The aim is to find the biaxial strain in the (001) plane at which the volume per atom of Zr4ZnPt (C2/m) reaches 19.36 Å³, within 0.03 Å³. Calculations with PBEsol in VASP 6.6.1 are used to answer this. Only the settings -1, 0, +1 and +2 % were available for the runs.

The search begins at 0 %, with a result of 19.56 Å³.

At this point the result is too high. It is known that stretching a crystal usually gives it more volume. This points the search toward -1 %, where the value is 19.35 Å³. Since this falls within the tolerance, the search is finished.